Biaxial strain in the (100) plane and the strain normal to the plane of Ca5Ga2As6 (Pbam)

Calculations with r2SCAN, performed in VASP 6.6.1, are used to determine the biaxial strain in the (100) plane at which Ca5Ga2As6 (Pbam) attains a strain normal to the plane of -0.953 %, within 0.100 %. No settings other than -2.4, -1.2, +1.2 and +2.4 % are accessible to calculation.

The initial run is made at -2.4 % and gives 1.112 %. At this stage the result was too high. It is known that a crystal that is stretched in a plane usually gets thinner across it. Accordingly, the search moved to +1.2 %, where the calculated value was -0.480 %. A straight line through the last two runs reaches the target at about +2.3 %. The nearest available setting, +2.4 %, gives -0.906 %. This result lies within the tolerance, and the search ended.

The table below lists each run in the sequence in which it was performed.

```
strain (%)	normal strain (%)
-2.4	1.112
1.2	-0.480
2.4	-0.906
```